Reaching a chosen volume per atom in PdPtSi2 (Pmn2_1) by adjusting strain along [010] under uniaxial stress

At which strain along [010] under uniaxial stress does the volume per atom of PdPtSi2 (Pmn2_1) reach 14.97 Å³, within 0.01 Å³? To answer this, calculations with PET-MAD-S 1.6 in UPET 0.3.1 are run at several settings. The settings available for the runs are limited to -3, -1.5, 0, +1.5 and +3 %.

The search opens with a run at -1.5 %, and the result is 14.83 Å³. The result up to this point is too low. It is known that stretching a crystal usually gives it more volume, so the setting has to be shifted accordingly, and with +1.5 % the calculation gives 14.98 Å³. With this result inside the tolerance, the search stops, having taken two runs in total.